The task is to find, among 9 crystals of space group P-6m2, a crystal with a density of states near the Fermi level of 0.79 states/eV per atom, give or take 0.02 states/eV per atom. We compute the candidates one by one with optB86b-vdW in VASP. All crystal structures had been relaxed with PBEsol before these calculations.

Each candidate's mean atomic mass is given here:

```
candidate   mean atomic mass (u)
NiPd2IrGe2                 101.5
Ta2Nb3C5                    70.1
Pt4SiGe                    146.8
V6GePb                      73.2
Ag3Au3Sn2                  144.0
Ir4SiGe                    144.9
Ni3Au3Sn2                  125.6
Ni4SiGe                     55.9
HfWN2                       97.6
```

In crystals of space group P-6m2, a lower density of states near the Fermi level mostly goes with a higher mean atomic mass, according to earlier results. This guides the search.

1. For NiPd2IrGe2, the first candidate, the density of states near the Fermi level is 0.50 states/eV per atom.
2. That falls short. A lower mean atomic mass should help, so we take Ta2Nb3C5 with 70.1 u. It yields 0.80 states/eV per atom.

This crystal fits, and the search is done after two runs.